The question is which pressure gives SrSiO3 (cubic perovskite) a volume per atom of 9.195 Å³, allowing 0.030 Å³. It is settled by PBEsol calculations in the unnamed code. Runs exist for 0, 5, 10 and 15 GPa only.

A first calculation at 0 GPa returns 9.740 Å³. Given that pressure lowers the volume per atom, and that the present result is too high, the search continues with 5 GPa. The value there is 9.531 Å³. The last two runs, joined by a straight line, point to roughly 13.0 GPa. 15 GPa is the closest setting available and yields 9.174 Å³. 15 GPa is the answer: it gives 9.174 Å³, close enough to 9.195 Å³, after three runs.